To find a crystal among 13 films that contain iridium with a density of states near the Fermi level of 1.502 states/eV per atom (within 0.040 states/eV per atom), candidates were calculated one after another at the PBEsol level using GPAW 26.7.0. Earlier calculations provide the mean nearest-neighbour distance for every candidate, as summarized below.

| candidate | crystal structure | film | mean nearest-neighbour distance (Å) |
|---|---|---|---|
| Ta2NbIr(110) | Heusler | 4.5 Å | 2.63 |
| IrSi2(111) | – | 10 Å, Si at the surface | 2.43 |
| IrSi(001) | Pnma | 12.5 Å | 2.39 |
| Ir3W(0001) | P6_3/mmc | 6.6 Å | 2.64 |
| Al3Pt2Ir5(110) | – | 11 Å, Pt at the surface | 2.55 |
| CuIrGe2(010) | Pnnm | 13.1 Å | 2.45 |
| Al2CoIr(110) | – | 8 Å, Al at the surface | 2.48 |
| IrO2(100) | rutile | 11.2 Å | 1.95 |
| PtIr(010) | Pmmn | 9.6 Å | 2.66 |
| IrMo(11-20) | WC type | 8.3 Å | 2.60 |
| TiIrO4(100) | Cmmm | 12.8 Å | 1.91 |
| Cu2Ir(0001) | – | 13 Å, Ir at the surface | 2.55 |
| CuIr(110) | P4/mmm | 11.3 Å | 2.59 |

For films that contain iridium, earlier results indicate that the density of states near the Fermi level is mostly higher where the mean nearest-neighbour distance is larger. We use this to guide the choice.

We began with Ir3W(0001), whose density of states near the Fermi level comes out as 0.644 states/eV per atom.

Being too low, this led us to a candidate with a larger mean nearest-neighbour distance, namely PtIr(010) (2.66 Å), for which the calculation gives 1.524 states/eV per atom.

As this value agrees with 1.502 states/eV per atom within the tolerance, this is the crystal sought, and the search ends here.